The aim here is to find the biaxial strain in the (0001) plane at which the strain normal to the plane of Hf4AlN3 (P6_3/mmc) reaches -0.82 % within 0.09 %, using PET-OMAD-S calculations in UPET. Runs are available at -1, -0.5, +0.5 and +1 % and at no other settings, which means the setting in question can only be one of these.

The first run, at -0.5 %, gives 0.42 %. It is known that a crystal that is stretched in a plane usually gets thinner across it. With the current value too high, this pointed the search toward +0.5 %, and the run there gave -0.43 %.

From a straight line through the last two runs, the target should be reached at about +0.96 %. The next run is therefore made at +1 %, the nearest setting available, and gives -0.86 %. That is close enough to -0.82 % to fall within the tolerance, and no further runs were needed.

For reference, the runs discussed so far are listed below in chronological order.

| strain (%) | normal strain (%) |
|---|---|
| -0.5 | 0.42 |
| 0.5 | -0.43 |
| 1 | -0.86 |